We want the strain along [001] under uniaxial stress that brings the mean nearest-neighbour distance of ZrZn2 (cubic Laves) to 2.728 Å, with a tolerance of 0.002 Å. To find it, we run calculations with PET-OMat-S in UPET at several settings. For this exercise, a calculation can be done at -3, -2, -1 and 0 %, but not in between or beyond these values.

Run one is at 0 % and yields 2.771 Å. The value so far is too high. Since stretching a crystal usually moves its atoms apart, the next setting should be -2 %. It gives 2.742 Å.

A straight line through the last two runs reaches the target at about -3.0 %. The nearest available setting is -3 %, and it gives 2.729 Å. The result falls within the tolerance, so the search is finished after three runs.